An elastic constant C12 of 176 GPa, within 5 GPa, is the target for a search among 9 crystals of space group Im-3m. The calculations use PBEsol in the unnamed code, one candidate after another. From earlier calculations, the candidates have the following values of formation energy:

```
candidate  formation energy (eV/atom)
Fe4Co3Ni                         0.01
Mn3AlNi4                        -0.13
Ti3Mo5                          -0.09
K4I3Cl                          -1.64
Fe4Co3Pt                         0.02
K3W4O12                         -2.25
Ta3Mo5                          -0.16
V7Pt                            -0.23
Fe4Co3Pd                         0.08
```

Earlier results for crystals of space group Im-3m show that those with a higher formation energy mostly have a higher elastic constant C12. This guides the choice among the candidates.

Starting with Fe4Co3Ni, the result is 209 GPa. The value is too high. With a lower formation energy of -0.23 eV/atom, V7Pt is next and gives 150 GPa. A straight line through the two latest results gives about -0.12 eV/atom for the formation energy. The nearest candidate left, Mn3AlNi4 at -0.13 eV/atom, gives 175 GPa. This is the crystal that was looked for, and the search stops here.